For Cs2TeCl6 (Fm-3m), the biaxial strain in the (001) plane is sought at which the density comes to 3.574 g/cm³ (within 0.008 g/cm³). Calculations with PBEsol in the unnamed plane-wave code were used for this. Runs can only be performed at the following settings: -2, -1, 0, +1 and +2 %.

Starting at 0 %, the result is 3.538 g/cm³. The value so far is too low. Since stretching a crystal usually lowers its density, the next run uses -1 %, which gives 3.579 g/cm³. With 3.579 g/cm³ at -1 %, the target of 3.574 g/cm³ is met. In total, two runs were needed. Interpolating between the runs, a value of exactly 3.574 g/cm³ is estimated at about -0.88 %.